**A screen of crystals of four elements for a given band gap**

Which of 10 crystals of four elements has a band gap of 0.61 eV, within 0.10 eV? We calculate the band gap for one candidate at a time, with r2SCAN in the unnamed plane-wave code. The formation energy of every candidate is known from earlier calculations. Here they are.

| candidate | structure | formation energy (eV/atom) |
|---|---|---|
| LuYAl4C4 | P4/m | 0.07 |
| YSc3Ga2N6 | P3m1 | -1.41 |
| AlGaCu2O4 | P2/c | -1.89 |
| Na2La2Zr3O10 | I4/mmm | -3.32 |
| Al2Ga2SbAs3 | Amm2 | -0.44 |
| NaScZn4As4 | P2/m | -0.61 |
| HfTiMo2Si4 | C2/m | -0.39 |
| Li2LuInO4 | I-4m2 | -2.55 |
| Cd6Te3SeS2 | P31m | -0.65 |
| Ba2MnMoO6 | I4/mmm | -2.68 |

Earlier results hold a useful hint for crystals of four elements. Those with a higher formation energy tend to have a smaller band gap. So the formation energy guides the search. The first candidate is LuYAl4C4. Its band gap comes out as 0.00 eV. This lies below the target. So we move to a lower formation energy. HfTiMo2Si4 has -0.39 eV/atom and gives 0.00 eV. The value is below the target. Next comes Cd6Te3SeS2, whose formation energy is lower at -0.65 eV/atom. The result is 0.55 eV. The result is close enough to 0.61 eV, and the search stops here.